### Locating the pressure that gives BaSrTi2O6 (Pmm2) a chosen volume per atom

Target: a volume per atom of 12.042 Å³ for BaSrTi2O6 (Pmm2), within 0.030 Å³. The setting varied is pressure, and each run uses PBEsol in Quantum ESPRESSO 7.5. The choice of setting is confined to 0, 3, 6 and 9 GPa.

Starting at 0 GPa gives 12.265 Å³. Current value: too high. As pressure lowers the volume per atom, the search turns to 3 GPa, which returns 12.029 Å³. That is close enough to 12.042 Å³, and the search finishes here.